Here we search 11 films that contain phosphorus for one with an electron affinity of 4.17 eV, with a tolerance of 0.03 eV. Each step is a PBEsol calculation in the unnamed code for a single candidate. The following table collects the band gap of each candidate from earlier calculations.

```
candidate          crystal structure                    film  band gap (eV)
Si6P2N4O3(010)                     –   8 Å, P at the surface           1.40
Ga5AsP4(010)                      Cm                   3.9 Å           1.71
AlGa2In2P5(010)                   Cm                   6.0 Å           0.45
GaIn2AsP2(010)                    Cc                  18.5 Å           0.93
MgZnCdP2(11-20)                    –  8 Å, Cd at the surface           0.33
AlGa3P2N2(010)                    Cm                   3.5 Å           2.45
Al2Ga3SbP4(11-20)                R3m                   3.9 Å           1.75
In6SbAs3P2(10-10)               P31m                  12.9 Å           0.83
Al2SbP(11-20)                   P3m1                  18.4 Å           0.65
GaInP2(11-20)                   P3m1                   8.0 Å           1.63
Ga5AsP3N(100)                   Imm2                   7.5 Å           0.44
```

For films that contain phosphorus, earlier results suggest that a larger band gap usually goes with a smaller electron affinity. This helps us decide which candidate to try. First up is AlGa3P2N2(010), for which we obtain 3.36 eV. We are below the target, so we go to In6SbAs3P2(10-10), whose band gap of 0.83 eV is smaller. This gives 4.17 eV. After two runs, we have our answer: In6SbAs3P2(10-10), with 4.17 eV, meets the target of 4.17 eV.